At what strain along [110] under uniaxial stress does AlCuSe2 (I-42d) have a volume per atom of 21.746 Å³, within 0.010 Å³? r2SCAN runs in the unnamed plane-wave code are used to find out. Runs are possible only at 0, +0.75, +1.5 and +2.25 %.

A first calculation at +0.75 % returns 21.676 Å³. The value so far is too low. Since stretching a crystal usually gives it more volume, the next setting is +1.5 %. It gives 21.740 Å³. That is within the tolerance of the target, so the search ends.